### Searching among crystals of space group P2/m for a prescribed maximum zone-centre phonon frequency without LO shift

Using PET-OMat-S in UPET 0.3.1, we calculate the maximum zone-centre phonon frequency without LO shift of 12 crystals of space group P2/m in sequence until one reaches 583 cm⁻¹ within 20 cm⁻¹. The table lists the bulk modulus for every candidate, taken from previous calculations.

| candidate | bulk modulus (GPa) |
|---|---|
| Ge4Te2SeS | 49.25 |
| Fe5Ni3Pt2 | 172.62 |
| TaNb2C3 | 294.15 |
| HfNb2VN4 | 268.94 |
| InAgAu2Sn4 | 48.71 |
| In2NiAu | 87.17 |
| ZrHf2TiN4 | 244.24 |
| HfV7N8 | 269.71 |
| FeCo2Ni | 163.11 |
| Fe2Ni8PdPt | 170.98 |
| TiNb7N8 | 278.09 |
| CoPdRu2Si8 | 152.84 |

The choice of the next candidate follows a trend seen in earlier results for crystals of space group P2/m: a higher bulk modulus mostly accompanies a higher maximum zone-centre phonon frequency without LO shift.

1. The first candidate is HfV7N8, with a maximum zone-centre phonon frequency without LO shift of 663 cm⁻¹.
2. This is too high, so a crystal with a lower bulk modulus follows: ZrHf2TiN4, with 244.24 GPa. It gives 562 cm⁻¹.
3. Drawing a straight line through the last two results suggests a bulk modulus near 249.54 GPa. The nearest remaining candidate is HfNb2VN4 (268.94 GPa), giving 582 cm⁻¹.

This is the crystal sought, and the search ends after three runs.